The aim is to find the pressure that brings the lattice parameter c of NbWMoSi6 (Imm2) to 9.6850 Å, within 0.0070 Å. We answer this with PBE in CP2K 2026.2. The available settings are limited to 0, 2, 4 and 8 GPa.

Our starting point is 0 GPa, with a result of 9.7538 Å. The current value is too high. Since pressure usually shortens the lattice parameters, the next run uses 4 GPa and gives 9.6851 Å. The search therefore ends after two runs, since the result falls within the tolerance.